**Screening of crystals that contain strontium by volume per atom**

From a set of 12 crystals that contain strontium, a crystal with a volume per atom of 21.18 Å³, allowing a deviation of 0.40 Å³, is to be found. Each candidate is calculated individually in VASP at the LDA level.

Known values of the mean atomic mass for the candidates are collected in the table below.

```
candidate             mean atomic mass (u)
BaSrHf2O6 (Imm2)                        68
Sr2TiSnO6 (Fm-3m)                       44
BaSrTi2O6 (Cm)                          42
SrAu2S4 (I4_1/a)                        87
BaSr2O3 (Cmcm)                          60
SrZnSO (Cmcm)                           50
Sr2NiWO6 (I4/m)                         51
SrAgAs (P6_3/mmc)                       90
SrHfGa10Fe2 (Pmmm)                      77
SrLi2TaNbO7 (P4/mmm)                    41
BaSrTi2O6 (R3m)                         42
Sr2CrMoO6 (P4/mmm)                      42
```

Among crystals that contain strontium, earlier results show that the volume per atom is mostly larger where the mean atomic mass is higher. The candidates are chosen with this in mind.

The first candidate is SrZnSO, for which a volume per atom of 16.60 Å³ is obtained.

This result is below the target, so a crystal with a higher mean atomic mass is taken next: BaSrHf2O6, whose mean atomic mass is 68 u. It gives 13.53 Å³.

The result for BaSrHf2O6 moved away from the target, contrary to the rule of thumb, which shows that the mean atomic mass is not the only factor. The search is continued. A higher mean atomic mass is sought in the next candidate because the last result lies below the target. This leads to SrAgAs, with 90 u, which gives 23.29 Å³.

From the last two results, a linear estimate points to a mean atomic mass of roughly 85 u. Among those left, SrAu2S4 is closest with 87 u. It returns 21.40 Å³.

This crystal is therefore accepted as the one looked for, and the search is concluded.